We look for the strain along [11-20] under uniaxial stress at which TiVN2 (R-3m) has a maximum lasting d-shell moment of 0.81 μB, within 0.01 μB. All runs use PBEsol+DMFT in w2dynamics. The crystal structures were relaxed beforehand with r2SCAN. The calculations assume a paramagnet at 600 K. The available settings are limited to -2.4, -1.2, 0, +1.2 and +2.4 %.

Run 1 at +2.4 % gives 0.88 μB. Result of the first run: too high, at the end of the range of settings. The search therefore continues on the one remaining side, with 0 %, which gives 0.75 μB.

A straight line through the last two runs reaches the target at about +1.1 %. The nearest available setting, +1.2 %, gives 0.81 μB. This is close enough to the target, and the search ends after three runs.

The table lists every run above in the order it was made.

| strain (%) | max. lasting moment of a d shell (μB) |
|---|---|
| 2.4 | 0.88 |
| 0 | 0.75 |
| 1.2 | 0.81 |